### Searching over the thickness of a film with (001) faces for a wanted density of states near the Fermi level of TaSi2 (Fddd)

This search concerns TaSi2 (Fddd). We want its density of states near the Fermi level to come to 0.65 states/eV per atom, within 0.01 states/eV per atom, by choosing the thickness of a film with (001) faces. Each setting is calculated with PBEsol in CP2K 2026.2. Only a fixed set of settings is available. These are 6.5, 8.7, 10.8 and 13 Å.

A first run at 8.7 Å gives 0.76 states/eV per atom. This value is too high. One run does not show which way to go. So we make a second run at 6.5 Å. It gives 0.85 states/eV per atom.

The last change made things worse. The next setting is 10.8 Å, on the opposite side. It yields 0.65 states/eV per atom. This value is close enough to the target. No further runs are needed.